## The mean nearest-neighbour distance of Al4AsP3 (Amm2) as a function of share of P replaced by N

The question is at which share of P replaced by N the mean nearest-neighbour distance of Al4AsP3 (Amm2) reaches 2.1192 Å, within 0.0200 Å. Calculations with PBE in GPAW 26.7.0 answer it. Calculations are available only at 0, 33.3, 66.7 and 100 %, so the answer must be chosen from these settings.

Starting at 66.7 % gives 2.0840 Å.

This is too low, and one run does not show which way to go, so a second run follows at 33.3 %. It gives 2.1736 Å.

The target of 2.1192 Å falls between the results for the neighbouring settings 33.3 % and 66.7 %, yet both miss it by more than the tolerance. The nearest result is 2.0840 Å for 66.7 %. Linear interpolation places the target at about 54 %.